**Selection of a crystal of prescribed electron affinity from films that contain magnesium**

The target is an electron affinity of 4.13 eV ± 0.05 eV. Among 9 films that contain magnesium, candidates are calculated one by one using LDA (SIESTA 5.4.2). Crystal structures were relaxed beforehand with r2SCAN.

From earlier calculations, the candidates have the following band gaps:

```
candidate           crystal structure    film  band gap (eV)
Mg2TaN3(010)                     C2/m  13.9 Å           0.25
MgCd4Te4S(010)                     Cm   9.1 Å           1.68
MgZn2Cd2Te5(11-20)                R3m   8.9 Å           1.79
MgSc2GeO6(010)                 P2_1/c  10.6 Å           3.04
MgTe(001)                   rock salt  17.9 Å           0.46
Mg3HgSe2S2(11-20)                P3m1   8.3 Å           2.18
MgHgTe2(11-20)                    R3m   9.2 Å           1.48
MgHf2O5(001)                     Cmcm   5.2 Å           3.37
MgZn2Cd3O6(10-10)                P31m  10.1 Å           0.96
```

Candidates are ordered using a trend found earlier for films that contain magnesium, in which a larger band gap mostly goes with a smaller electron affinity. The search starts with MgCd4Te4S(010): 4.04 eV. The result is too low. Next is a crystal with a smaller band gap: MgZn2Cd3O6(10-10), with 0.96 eV. It gives 4.93 eV. Linear estimate: band gap of about 1.61 eV. Among the remaining candidates, MgHgTe2(11-20) (1.48 eV) is nearest and yields 4.11 eV. As this result lies within tolerance of the target value, this crystal is the one sought.